## Biaxial strain in the (001) plane as a handle on the mean nearest-neighbour distance of Si2GeN4 (Pm)

We look for the biaxial strain in the (001) plane at which Si2GeN4 (Pm) has a mean nearest-neighbour distance of 1.7764 Å, within 0.0010 Å, using PET-OMat-S in UPET 0.3.1. The set of possible settings is limited to -2.4, -1.2, 0, +1.2 and +2.4 %.

The search begins with a run at 0 %, which gives 1.7630 Å.

The current result is too low. We know that stretching a crystal usually moves its atoms apart, so we move to +2.4 %, and the value there is 1.7758 Å.

This meets the target of 1.7764 Å within the tolerance, so no further runs are needed. In total the search took two runs.